At which pressure does the lattice parameter c of Mg5PbSe3S3 (Cm) reach 9.783 Å, give or take 0.040 Å? Calculations with r2SCAN in VASP 6.6.1 can answer that. Results can be obtained for 0, 2, 4 and 8 GPa and nothing in between.

At 4 GPa, the first calculation comes out at 9.879 Å. Physics gives a clear hint here, since pressure usually shortens the lattice parameters. As the value so far is too high, the next step is 8 GPa, which yields 9.676 Å. Neither 4 GPa nor 8 GPa works. These neighbouring settings give results on either side of the target of 9.783 Å, but both fall outside the tolerance. The best we can do is 4 GPa, which gives 9.879 Å, while a straight line between the two results crosses the target at about 5.9 GPa.